Using PBE in Quantum ESPRESSO 7.5, I searched for the thickness of a film with (100) faces that brings the minimum direct gap of TiWO5 (Pmn2_1) to 2.40 eV, within 0.04 eV. The available settings are 3.8, 5.7, 7.6 and 9.5 Å. No runs are possible between or beyond these values.

I started at 9.5 Å, which gave 1.60 eV. Starting from the extreme setting gave a result below the target, so there was only one direction left to go. I moved to 5.7 Å, and the result was 2.48 eV. The runs at 5.7 Å and 9.5 Å bracket the target. I tried 7.6 Å, in between, and got 2.38 eV. Since this lies within the tolerance, no further runs were needed. The search took three runs in total.